The task was to find the share of Se replaced by Te that brought the lattice parameter c of Nb2W2Se3S5 (Pm) to 13.2884 Å, within 0.0500 Å. Calculations were done with r2SCAN+D3(BJ) in VASP 6.6.1. The available runs covered 0, 33.3, 66.7 and 100 % and no other settings.

The first run, at 0 %, gave 12.6134 Å. With the first run at one end of the range and its value too low, the remaining settings all lay on one side. We ran 66.7 % next and obtained 13.2969 Å. It was within the tolerance, so the search stopped there.